At what biaxial strain in the (001) plane does the in-plane stress of TaNbP2 (Pc) reach 4.8 GPa, within 0.5 GPa? We answer this with calculations using SevenNet-0 in SevenNet. Only the following settings are available for runs: -1.5, -0.75, +0.75 and +1.5 %.

The run at +0.75 % comes first and gives 2.3 GPa.

The value so far is too low. Since more stretching needs more tensile stress, the next setting should be +1.5 %. The run at +1.5 % gives 4.6 GPa. That is within the tolerance, and the search is complete.